The question is at which biaxial strain in the (001) plane the strain normal to the plane of TiCo (CsCl type) reaches −0.5 %, within 0.1 %. I answered it with r2SCAN calculations in VASP 6.6.1. Only the following settings are available for the runs: -1.5, -0.75, +0.75 and +1.5 %.

Starting at −1.5 %, the run gives 1.2 %.

The value so far is too high. Since a crystal that is stretched in a plane usually gets thinner across it, the next setting to try is −0.75 %, and that gives 0.6 %.

Drawing a straight line through the last two points puts the target near +0.63 %. The closest setting I can use is +0.75 %, and it gives −0.5 %.

That is within the tolerance, so the search stops here.